Searching crystals that contain aluminium for a chosen effective hole mass

Here are 9 crystals that contain aluminium. We want one whose effective hole mass comes to 0.7 mₑ, within 0.1 mₑ. Candidates are calculated one after another with PBEsol in VASP 6.6.1.

Previous work has computed the band gap for each candidate. The table collects these values.

```
candidate    structure  band gap (eV)
AlIn4SbAsP3         P1          0.550
YAl4N5            C2/m          1.750
Al3Ga2P4N           Cm          1.030
Al2Ga2SbAs3      P-4m2          0.656
Sc5AlN6             Cm          0.595
Al3Sb2P          I-4m2          0.770
AlBAs2             R3m          0.345
ScAlIn2O6           Cm          2.198
NaAlS2        I4_1/amd          2.076
```

Among crystals that contain aluminium, a larger band gap usually goes with a larger effective hole mass. The search uses this as a guide.

The first calculation is for Al3Ga2P4N. It yields 0.3 mₑ.

This is below the target. A candidate with a larger band gap should help, and NaAlS2 has one, at 2.076 eV. Its result is 0.5 mₑ.

That is too low, so the next candidate should have a larger band gap. The choice is ScAlIn2O6, whose band gap is 2.198 eV. It gives 3.3 mₑ.

What the search needed was a crystal with a band gap between 2.076 eV and 2.198 eV. Both the results so far and the rule guiding the search point to that range. Among the candidates not yet tried, none lies inside it. NaAlS2 came nearest, with 0.5 mₑ.